### Finding the biaxial strain in its plane that gives CaSnO2 (single layer) a target electron affinity

Using PBE in CP2K 2026.2, the biaxial strain in its plane was adjusted from run to run to bring the electron affinity of CaSnO2 (single layer) to 1.698 eV, within 0.006 eV. The available settings are limited to -1.6, -0.8, 0, +0.8 and +1.6 %.

Run 1 is at -0.8 % and gives 1.743 eV. The value is above the target. With only one point the direction is unclear, so -1.6 % is tried next, giving 1.697 eV. The result falls within the tolerance, which completes the search. An interpolation between the calculated points places exactly 1.698 eV at about -1.583 %.